**Tuning the density of BN (wurtzite) through the biaxial strain in the (0001) plane**

To find the biaxial strain in the (0001) plane at which BN (wurtzite) attains a density of 3.26 g/cm³, within 0.02 g/cm³, we performed a series of PBE calculations with CP2K. Since runs are possible only at -3, -1.5, 0, +1.5 and +3 %, the answer is restricted to these values.

The first calculation, at 0 %, gives 3.44 g/cm³. It is known that stretching a crystal usually lowers its density. As the current result was too high, this pointed to +1.5 % as the next setting, and the run there gave 3.35 g/cm³. From a linear estimate through the previous two runs, the target should lie at about +3.0 %. The closest setting that can be used is +3 %, and it gives 3.26 g/cm³. The result is thus within the tolerance, and the search concluded after three runs in total.